Choosing the biaxial strain in the (001) plane at which Ti4Al4NiCu3 (Pm) attains a required mean nearest-neighbour distance

We want the biaxial strain in the (001) plane at which Ti4Al4NiCu3 (Pm) has a mean nearest-neighbour distance of 2.52 Å, within 0.01 Å. To find it, runs are made with PBE in VASP. A run may be requested at -1.5, -0.75, 0, +0.75 and +1.5 %, but not at any other setting.

Starting at 0 %, we obtain 2.55 Å. As things stand the result is too high. We know that stretching a crystal usually moves its atoms apart, and this points towards -0.75 %. That setting gives 2.54 Å. From the last two runs, a linear estimate places the target near -2.25 %. The run at -1.5 %, the nearest available, yields 2.52 Å. The value lies inside the tolerance, so the search finishes with three runs.